Question: at which pressure does the mean nearest-neighbour distance of Ba2CdGeO5 (Pmm2) reach 2.107 Å, within 0.003 Å? We answer this with MACE-MPA-0 calculations in MACE. Runs are only possible at 0, 3, 6 and 12 GPa.

The search begins at 12 GPa, with a result of 2.064 Å. The search stands at a value that is too low. It is known that pressure usually brings the atoms closer together. Following that, the next setting is 3 GPa. It gives 2.108 Å. That is within the tolerance of the target. The search ends here. Interpolated between the runs, the setting for exactly 2.107 Å is about 3.20 GPa.